This search looked for the pressure that brought the volume per atom of Ga2S3 (R-3m) to 18.1 Å³, with a tolerance of 0.1 Å³, using r2SCAN+D3(BJ) in VASP 6.6.1. Only the settings 0, 1.5, 3, 4.5 and 6 GPa were available for the runs.

The search began at 0 GPa, which gave 18.7 Å³.

Because pressure lowers the volume per atom, a result that was too high indicated which side to search next. The workflow ran 1.5 GPa and obtained 18.1 Å³. This met the tolerance, and no further runs were needed. In total, two runs were made.